This section asks which pressure gives Cr2GaCo (Heusler) a density of 7.62 g/cm³, within 0.01 g/cm³, and answers it with PBE calculations in Quantum ESPRESSO. Calculations can be done at 0, 1.5, 3, 4.5 and 6 GPa and at no other setting.

Starting at 0 GPa, the result is 7.49 g/cm³. It is known that pressure raises the density. With the current value too low, the search continues at 1.5 GPa, which yields 7.56 g/cm³. A straight line through the two latest results crosses the target near 2.8 GPa. The closest available setting is 3 GPa, and it yields 7.62 g/cm³. With this value the target of 7.62 g/cm³ is met, and no further run is needed.